# Finding the pressure at which MgCdSn2O6 (R3) reaches a target lattice parameter a

The aim was to find the pressure that brings the lattice parameter a of MgCdSn2O6 (R3) to 5.401 Å, within a tolerance of 0.006 Å, on the basis of PBE calculations carried out in GPAW. Runs can be carried out only at 0, 4, 8 and 16 GPa, with no intermediate settings.

The first run, at 0 GPa, gives 5.439 Å. It is known that pressure usually shortens the lattice parameters. As the value reached so far is too high, the search moves to the side this points to, where 4 GPa gives 5.402 Å. With this result inside the tolerance, the search stops, having taken two runs in total.